## Finding the thickness of a film with (010) faces that gives Zn4TeSeS2 (Cm) the wanted electron affinity

Using PBE in Quantum ESPRESSO, I search for the thickness of a film with (010) faces at which the electron affinity of Zn4TeSeS2 (Cm) equals 3.68 eV, within 0.02 eV. The settings at which I am able to carry out runs are 4, 6.1, 8.1 and 10.1 Å.

At 6.1 Å the calculation gives 3.64 eV. This falls short of the target. To learn which way the value moves, I need a second run, and at 4 Å I get 3.24 eV.

The value moved away from the target. Going the other way, to 10.1 Å, I get 3.76 eV. I now know the target lies between the results at 6.1 Å and 10.1 Å. Trying 8.1 Å, between those two, I get 3.68 eV. With this I have reached 3.68 eV within the tolerance, after four runs in all.